# Determination of the share of P replaced by Sb that sets the lattice parameter b of AlIn3P4 (Pmm2)

For AlIn3P4 (Pmm2), the share of P replaced by Sb is varied until the lattice parameter b equals 8.2731 Å within 0.0500 Å. Each run uses MACE-MPA-0 in MACE. Runs are possible only at the following settings: 0, 25, 50, 75 and 100 %.

The first run, at 100 %, gives 9.2020 Å. Because the starting setting lies at the edge of the range and its result is too high, the remaining settings all lie on one side. Of these, 75 % is run next and yields 8.9540 Å. The last two runs define a straight line that meets the target at about 6 %. At 0 %, the nearest setting available, the result is 8.2799 Å. This is within the tolerance of the target, and the search stops after three runs.